Selecting among films with (11-20) faces a crystal with a chosen electron affinity

This section shows how to search a set of 13 films with (11-20) faces for an electron affinity of 4.4 eV, within 0.1 eV. The electron affinity of each candidate is calculated in turn with WC in GPAW. All structures had been relaxed beforehand, using r2SCAN. The following table gives the band gap for every candidate. These values were obtained in earlier calculations.

```
candidate,crystal structure,film,band gap (eV)
LuZnCuAs2(11-20),P3m1,8.1 Å,0.5
GaInAsN(11-20),P3m1,5.6 Å,0.5
GePb2C(11-20),R3m,4.0 Å,0.5
B3AsP2(11-20),P3m1,9.8 Å,0.4
HgZnTe2(11-20),R3m,6.7 Å,1.1
CaBe2As2(11-20),P-3m1,3.9 Å,2.2
YTlS2(11-20),R-3m,4.0 Å,2.5
MgHgTeSe(11-20),R3m,6.7 Å,1.4
GePb3C2(11-20),P3m1,5.9 Å,0.4
ZnCdSe2(11-20),R3m,6.2 Å,1.7
InAlSb2(11-20),P3m1,6.7 Å,0.6
Cd2PCl(11-20),R3m,10.8 Å,0.8
MgZnSeS(11-20),R3m,6.0 Å,2.5
```

It helps to know a trend seen in earlier results for films with (11-20) faces: a larger band gap usually comes with a smaller electron affinity. We rely on this trend when picking candidates.

1. The first candidate is MgHgTeSe(11-20), with a calculated electron affinity of 3.9 eV.
2. This is too low, so we next choose a crystal with a smaller band gap: InAlSb2(11-20), whose band gap is 0.6 eV. It gives 4.4 eV.

This is the crystal we were looking for, and the search ends here after two runs.